We screen 9 crystals that contain chromium for a volume per atom of 11.3 Å³, within 0.3 Å³, calculating one candidate after another with LDA in Quantum ESPRESSO. For all candidates, the mean atomic mass is known beforehand:

```
candidate,mean atomic mass (u)
Cr2Au6BrClO8 (P4mm),85
VCrNi8 (P4/m),57
Cr3Si (Pm-3n),46
Nb2Cr2CN (P4mm),53
CrN (WC type),33
CrWMo6N8 (Pm),58
CrAgTeS (R3m),80
CrCoGe (P6_3/mmc),61
TaVCrC (P-3m1),74
```

In crystals that contain chromium, earlier results link a higher mean atomic mass mostly to a larger volume per atom. This trend guides which candidate comes next.

Nb2Cr2CN comes first and gives 10.9 Å³.

Too low, so we move to a higher mean atomic mass: CrWMo6N8, with 58 u, gives 9.4 Å³.

With CrWMo6N8, the result moved away from the target despite its mean atomic mass. The mean atomic mass is thus only a partial guide, and the search proceeds. Since the value falls short of the target, CrCoGe follows, with a higher mean atomic mass (61 u) and a result of 11.4 Å³.

This is within tolerance of the target, 11.3 Å³, so this crystal is the one sought. The search took three runs.